Among 9 crystals of space group C2/c that contain oxygen, we seek one with a longitudinal speed of sound of 4.49 km/s within 0.10 km/s. The longitudinal speed of sound is calculated for one candidate at a time with rigid-ion Morse in LAMMPS 22 Jul 2025. The mean nearest-neighbour distance of each candidate, known from earlier calculations, is listed below.

| candidate | mean nearest-neighbour distance (Å) |
|---|---|
| MgTiO3 | 1.83 |
| SrNiSi2O6 | 1.73 |
| SrZnSi2O6 | 1.73 |
| Ba2MnO3 | 2.26 |
| ZrSi2O6 | 1.65 |
| MgZnSi2O6 | 1.68 |
| Sr2MnO3 | 2.18 |
| SiGe2SnO8 | 1.86 |
| SrCoGe2O6 | 1.82 |

As earlier results for crystals of space group C2/c that contain oxygen show, candidates whose mean nearest-neighbour distance is larger usually have a longitudinal speed of sound that is lower. The search is steered by this trend. The search starts with SrCoGe2O6, which gives 5.28 km/s. The result being too high, the search proceeds to SiGe2SnO8, whose mean nearest-neighbour distance of 1.86 Å is larger. It returns 8.80 km/s. For SiGe2SnO8, the value departed from the target against expectation, so the mean nearest-neighbour distance alone does not determine the outcome. The search proceeds nonetheless. With the result too high, Ba2MnO3 is selected for its larger mean nearest-neighbour distance (2.26 Å). Its calculated value is 4.11 km/s. From a straight line through the last two results, a mean nearest-neighbour distance of about 2.23 Å is expected to meet the target. The remaining candidate nearest to this is Sr2MnO3, at 2.18 Å, giving 4.46 km/s. Its result meets the target of 4.49 km/s, so this is the crystal that was looked for.